The question is which of 9 crystals that contain boron reaches a Young's modulus of 388 GPa, within 10 GPa. We answer it by calculating one candidate after the other with LDA in Quantum ESPRESSO. Earlier calculations have already provided the formation energy for all candidates. They are collected in the following table.

| candidate | structure | formation energy (eV/atom) |
|---|---|---|
| GaB2P3 | P3m1 | -0.208 |
| BN | R3m | -1.532 |
| BN | P-6m2 | -1.551 |
| BN | zinc blende | -1.612 |
| Sc2ZrB6 | R-3m | -0.978 |
| B6Sb5P | P3m1 | 0.315 |
| BP | zinc blende | -0.452 |
| GaBP2 | P-4m2 | -0.214 |
| KLi2BN2 | I4/mmm | -0.962 |

For crystals that contain boron, earlier results suggest that formation energy and Young's modulus mostly move in opposite directions. A candidate with a higher formation energy is therefore likely to have a lower Young's modulus, and we choose accordingly.

Our first candidate, BN (zinc blende), has a Young's modulus of 904 GPa.

This is too high, so we turn to a crystal with a higher formation energy: GaB2P3, whose formation energy is -0.208 eV/atom. It gives 214 GPa.

By a straight-line estimate, we want a formation energy of about -0.562 eV/atom. The remaining candidate closest to this is BP, at -0.452 eV/atom, and it gives 382 GPa.

This value is within the tolerance, so this crystal is the one we wanted.